Here we look for the biaxial strain in the (100) plane at which the volume per atom of SnTe (Pnma) equals 31.106 Å³, within 0.080 Å³, based on r2SCAN+rVV10 calculations in the unnamed code. Runs are available only at the following settings: -3, -2, -1 and 0 %.

The search starts at 0 %, which gives 32.236 Å³. Going to -1 % is the natural next step, because the value is too high and stretching a crystal usually gives it more volume. The run at -1 % gives 31.705 Å³. A linear estimate based on the last two runs suggests -2.1 %. Since -2 % is the nearest setting available, that is where the next run goes. It gives 31.160 Å³. That is within the tolerance, so the search ends here.

The following table gathers every run described so far, listed in the order they were done.

| strain (%) | volume per atom (Å³) |
|---|---|
| 0 | 32.236 |
| -1 | 31.705 |
| -2 | 31.160 |